We want the strain along [001] under uniaxial stress at which the volume per atom of Ni3P (I-4) comes to 10.576 Å³, give or take 0.006 Å³, and we are finding it with r2SCAN in VASP 6.6.1. Only -2.4, -1.2, 0, +1.2 and +2.4 % are open to us as settings for the runs.

First up is the run at 0 %, which gives 10.631 Å³. So far the result is too high. Since stretching a crystal usually gives it more volume, we moved to −1.2 % next, and that gave 10.602 Å³.

Drawing a straight line through the last two results puts the target near −2.3 %. We ran the closest available setting, −2.4 %, and got 10.575 Å³. This meets the target of 10.576 Å³ within the tolerance, and the search is finished.